# On the biaxial strain in the (010) plane required for a given density in ZrCl4 (P2/c)

At which biaxial strain in the (010) plane does the density of ZrCl4 (P2/c) reach 2.73 g/cm³, within 0.01 g/cm³? This was determined by PBE+D3(BJ) calculations in VASP. Calculations are available only at -2.4, -1.2, 0, +1.2 and +2.4 %.

A first calculation at 0 % gives a value of 2.81 g/cm³. The result up to this point is too high. Given that stretching a crystal usually lowers its density, the setting +1.2 % is taken next, and it gives 2.77 g/cm³.

The last two runs, joined by a straight line, point to approximately +2.4 %. At +2.4 %, the closest available setting, the value is 2.72 g/cm³. The tolerance is satisfied with this run, which concludes the search after three runs.